The question was at which biaxial strain in the (10-10) plane the Fermi velocity of HfTiC (R3m) reached 3.27 ×10⁵ m/s, within 0.01 ×10⁵ m/s. We answered it with PBEsol calculations in VASP 6.6.1. The answer had to come from runs at 0, +0.5, +1 and +1.5 %. Those were the only settings allowed.

First we tried +0.5 %. That gave 3.23 ×10⁵ m/s. The result fell short. We needed a second point, so we ran at 0 %. The value was 3.27 ×10⁵ m/s. This was within the tolerance. The search stopped.